This page tracks a search through 10 crystals that contain silver for a formation energy of -0.6546 eV/atom within 0.0500 eV/atom, with each candidate calculated separately in VASP at the MS2 level.

Below, each candidate is shown with its mean atomic mass, known beforehand.

| candidate | structure | mean atomic mass (u) |
|---|---|---|
| AlAgSeS | I2_12_12_1 | 61.5 |
| Ca3Ag3SbP2 | P-6 | 69.7 |
| Co2AgIr | P4/mmm | 104.5 |
| AlCuAgPt | F-43m | 98.4 |
| AgMo | P4/nmm | 101.9 |
| AgRu | R-3m | 104.5 |
| InAg6Sn | Fm-3m | 110.1 |
| Ag3Au | Cu3Au type | 130.1 |
| AlCuAgRh | F-43m | 75.3 |
| LiTa2AgO6 | R3 | 57.3 |

Among crystals that contain silver, a higher mean atomic mass has mostly gone together with a higher formation energy in earlier results. We use this to choose the next candidate.

1. The first candidate is AgMo, and its formation energy comes out as 0.4302 eV/atom.
2. The target lies below this value. The next crystal should have a lower mean atomic mass, and Ca3Ag3SbP2, at 69.7 u, is chosen. Its result is -0.7138 eV/atom.
3. A linear estimate based on the last two results points to a mean atomic mass of about 71.4 u. Among the candidates still open, AlCuAgRh (75.3 u) is nearest, giving -0.2155 eV/atom.

The search is closed without a match. In the course of three runs, the computed results and the search rule together indicated that the crystal we want should have a mean atomic mass between 69.7 u and 75.3 u, yet none of the candidates still left to try has a mean atomic mass in that span. The closest we came was with Ca3Ag3SbP2, at -0.7138 eV/atom.